Which of 15 crystals of three elements has a volume per atom of 30.25 Å³, within 0.70 Å³? The candidates were calculated one at a time with PBE in VASP to answer this. For every candidate, the table below gives the mean atomic mass, which was known beforehand.

| candidate | structure | mean atomic mass (u) |
|---|---|---|
| LiPS3 | R-3c | 26.8 |
| ScGa3Te | P6/mmm | 76.3 |
| Sc3AlP | Pm | 38.6 |
| ZrMoGe4 | F-43m | 79.6 |
| LiTaS3 | cubic perovskite | 56.8 |
| AlGa2N3 | P1 | 34.7 |
| BeCd2Te3 | P-3m1 | 102.8 |
| Li4HN | P6/mmm | 7.1 |
| Ga2SnO | P3m1 | 68.5 |
| SnPb3Se4 | I4/mmm | 132.0 |
| Hf2SiO4 | spinel | 64.2 |
| Cr2AlC | P4/mmm | 35.7 |
| LiTaO2 | Pmmm | 55.0 |
| Be2B2S5 | P4/mmm | 22.2 |
| Zr2Al3N5 | I4/mmm | 33.3 |

Since earlier results for crystals of three elements mostly pair a higher mean atomic mass with a larger volume per atom, candidates were chosen with this in mind.

For Sc3AlP, the first candidate, the calculated volume per atom is 23.02 Å³. Since the result lies below the target, the next candidate has a higher mean atomic mass. It is ScGa3Te, at 76.3 u, and it gives 30.27 Å³. This is the crystal that was sought, and the search ends here.